**Si3N4 (P6_3/m): adjusting share of N replaced by C to reach a prescribed gap between filled and empty levels**

The aim is to find the share of N replaced by C at which the gap between filled and empty levels of Si3N4 (P6_3/m) reaches -0.025 eV, within 0.080 eV. This is determined by a series of PBEsol calculations in VASP 6.6.1. Calculations are available only at the following settings: 0, 3.12, 6.25 and 12.5 %.

A first calculation is made at 3.12 % and returns 0.868 eV. The value is too high. Since one run alone does not indicate the direction, a further calculation is performed at 12.5 %. It yields 0.000 eV. This agrees with the target of -0.025 eV within the tolerance, and the search ends after two runs.